Tuning the volume per atom of CdCu2SiSe2S2 (Fmm2) by pressure

The question addressed is which pressure gives CdCu2SiSe2S2 (Fmm2) a volume per atom of 20.13 Å³ to within 0.03 Å³. The answer comes from a series of r2SCAN calculations in the unnamed plane-wave code. No runs can be made between the listed settings, which are 0, 0.5, 1 and 2 GPa.

The search begins at 0 GPa, where the calculation gives 20.67 Å³. The latest result is too high. The next setting is taken from the side indicated by the fact that pressure lowers the volume per atom, so the search proceeds to 1 GPa, where the value is 20.40 Å³. Drawing a straight line through the two most recent results puts the target near 2.00 GPa, so the next run uses the closest available setting, 2 GPa, and obtains 20.15 Å³. With this, the target of 20.13 Å³ is met within the tolerance, and no further runs are needed.

For reference, the runs described so far are listed below in the order in which they were performed.

| pressure (GPa) | volume per atom (Å³) |
|---|---|
| 0 | 20.67 |
| 1 | 20.40 |
| 2 | 20.15 |